The aim here is to find the strain along [111] under uniaxial stress at which SiGe (zinc blende) has a transverse strain of −0.342 %, give or take 0.030 %, using calculations with PBEsol in GPAW 26.7.0. The calculations can only be run at a fixed set of settings, however: -2, -1, +1 and +2 %.

The opening run is made at −2 % and returns 0.365 %.

At this point the value is too high. It is well established that a crystal that is stretched in one direction usually shrinks across it, so −1 % is the sensible next step. It gives 0.177 %.

On a straight line through the last two points, the target falls at about +1.8 %. The closest setting we can use is +2 %, and it yields −0.325 %.

Close enough to the target of −0.342 %, that result ends the search.